### Selection of a crystal with a chosen maximum zone-centre phonon frequency without LO shift from crystals of space group P-62m

The goal is a crystal with a maximum zone-centre phonon frequency without LO shift of 399.1 cm⁻¹, within 6.0 cm⁻¹, from among 10 crystals of space group P-62m. Each candidate is computed separately using MACE-MPA-0 in MACE. The table lists the bulk modulus of each candidate, taken from earlier calculations.

```
candidate,bulk modulus (GPa)
Ni6Si2Ge,193.20
FeNiSb,113.54
Sc10Si3Ge3,78.01
VGaP,115.82
ZrTiGe,140.62
VFeB,218.22
Hf3P2S3,101.65
ScAgSi,98.52
TiTaGe,195.36
BaLiP,37.89
```

In earlier results for crystals of space group P-62m, the bulk modulus and the maximum zone-centre phonon frequency without LO shift mostly rise together: a higher bulk modulus comes with a higher maximum zone-centre phonon frequency without LO shift. The search uses this.

1. For the first candidate, BaLiP, the calculated maximum zone-centre phonon frequency without LO shift is 257.1 cm⁻¹.
2. This is too low, so a crystal with a higher bulk modulus is next: VGaP, with 115.82 GPa. It gives 401.9 cm⁻¹.

This is the crystal sought. The search ends after two runs.